## Search over biaxial strain in the (001) plane for a target mean nearest-neighbour distance in HfTiO4 (Cmmm)

The question was at which biaxial strain in the (001) plane the mean nearest-neighbour distance of HfTiO4 (Cmmm) reaches 1.9755 Å, within 0.0020 Å. We answered it with PBEsol calculations in Quantum ESPRESSO 7.5. The possible settings were -1.6, -0.8, 0, +0.8 and +1.6 %, and runs were restricted to these.

The search began at +1.6 %. The result was 1.9990 Å. Because stretching a crystal usually moves its atoms apart and the last result was too high, the next setting followed directly: +0.8 %. Its run gave 1.9904 Å. From a linear estimate through the last two runs, the target lay at about -0.59 %. We ran the nearest available setting, -0.8 %, and got 1.9745 Å. This was close enough to 1.9755 Å, which ended the search after three runs.